## Reaching a target minimum optical phonon frequency in FeSi (P2_13) by adjusting the pressure

The target is a minimum optical phonon frequency of 215.94 cm⁻¹ for FeSi (P2_13), with a tolerance of 0.80 cm⁻¹. Runs with PBE in VASP 6.6.1 are made at different values of the pressure until it is met. No settings other than 0, 4, 8, 12 and 16 GPa can be run.

At 0 GPa, the first calculation gives 208.09 cm⁻¹. The opening run, at an outermost setting, returned a value below the target. All remaining candidates lie on one side of it. The search continues with 4 GPa, which gives 212.17 cm⁻¹. Fitting a straight line through the last two runs suggests about 7.7 GPa. At 8 GPa, the nearest available setting, the value is 216.10 cm⁻¹. The target of 215.94 cm⁻¹ is thus met within the tolerance. The search ends after three runs.